Using VASP at the PBE+D3(BJ) level, we calculate the mean nearest-neighbour distance of 11 crystals that contain calcium one at a time until a value of 2.6750 Å, within 0.0300 Å, is found.

For each candidate, the mean atomic mass is available in advance and is shown below.

```
candidate    structure  mean atomic mass (u)
Ca2BrCl3          P3m1                  44.4
CaMg2HgO4          R3m                  44.2
CaCdI4            P2/m                 110.0
Cs2CaH2Cl2      P4/mmm                  54.1
Ca2ZnCl6          C2/m                  39.8
CaCdF4            Pmmn                  38.1
CaZnCl4           P2/m                  41.2
Ca6Sb3Br2Cl       P31m                  66.8
CaCdBr4           P2/m                  78.7
CaCdCl4           P2/m                  49.0
CaMgF4            Pmmn                  23.4
```

Earlier results for crystals that contain calcium indicate that those with a higher mean atomic mass mostly also have a larger mean nearest-neighbour distance, and this trend guides the choice of candidates.

CaMgF4 is calculated first and gives 2.1498 Å. With the value too low, a higher mean atomic mass is sought, and Ca6Sb3Br2Cl (66.8 u) is selected. It returns 2.9248 Å. A linear estimate based on the two latest results gives a mean atomic mass of about 52.8 u. The closest remaining crystal, Cs2CaH2Cl2 (54.1 u), yields 2.7512 Å. A linear estimate from the last two results suggests that the target corresponds to a mean atomic mass near 48.5 u. The nearest remaining candidate is CaCdCl4, with 49.0 u, which yields 2.6781 Å. This crystal thus satisfies the target, and the search ends after four runs in total.